Screening point defects in crystals that contain niobium by their defect formation energy

The task is to pick, from 10 point defects in crystals that contain niobium, one with a defect formation energy of 2.5 eV, allowing 0.2 eV either way. The defect formation energy of each candidate is calculated with PBEsol in the unnamed plane-wave code, one at a time. For each candidate, the maximum shift of a host atom is known from previous calculations. These values are collected here.

| candidate | crystal structure | defect | max. shift of a host atom (Å) |
|---|---|---|---|
| LaYNb2O8 | C2 | O vacancy (site 3 of 4), cell of 23 atoms | 0.30 |
| Hf2Ti2NbN5 | Imm2 | N vacancy (site 5 of 5), cell of 49 atoms | 0.09 |
| Hf2Ta3NbN6 | P-6m2 | Nb-on-Hf antisite, cell of 48 atoms | 0.02 |
| Hf2Ta3NbC6 | Pm | Hf vacancy (site 2 of 2), cell of 23 atoms | 0.08 |
| NbMo3As4 | Pm | Mo vacancy (site 3 of 3), −1% biaxial strain in the (001) plane, cell of 31 atoms | 0.21 |
| TaNbCN | Pmm2 | H interstitial, cell of 33 atoms | 0.05 |
| NbVN2 | P-6 | V vacancy (site 3 of 3), cell of 35 atoms | 0.13 |
| NbMo2 | CdI2 type | Nb-on-Mo antisite, cell of 27 atoms | 0.03 |
| Ta6Nb | R-3 | Nb-on-Ta antisite, cell of 35 atoms | 0.02 |
| NbAlO4 | Pbcn | Nb-on-Al antisite, cell of 48 atoms | 0.24 |

Among point defects in crystals that contain niobium, earlier results show that the defect formation energy is mostly higher when the maximum shift of a host atom is larger. This guided which candidate we tried.

1. Our first choice is the V vacancy in NbVN2, with a calculated defect formation energy of 4.8 eV.
2. The result is above the target. Following the rule of thumb, we turn to a smaller maximum shift of a host atom and try the H interstitial in TaNbCN (0.05 Å), which gives −0.1 eV.
3. If the result changes linearly with the maximum shift of a host atom through the last two points, the target lies at about 0.09 Å. We therefore take the N vacancy in Hf2Ti2NbN5, whose maximum shift of a host atom of 0.09 Å is the closest left, and get 2.5 eV.

This crystal is therefore the one we set out to find, with 2.5 eV as the target, and no further candidates needed checking.